Goal: a band gap of 2.85 eV ± 0.02 eV for Ba2YNbO6 (Fm-3m), by varying the strain along [111] under uniaxial stress. Calculations: PBEsol, Quantum ESPRESSO 7.5. Only the settings -4.5, -3, -1.5 and 0 % are available for runs.

A first run at −4.5 % yields 2.80 eV. Since the first run, at an end setting, already gave a value that is too low, only one side is left. Next: −3 %, giving 2.88 eV. The target 2.85 eV lies between the results for −4.5 % and −3 %, but neither is within the tolerance. Closest is −3 %, with 2.88 eV. A straight line between the two reaches the target at about −3.6 %.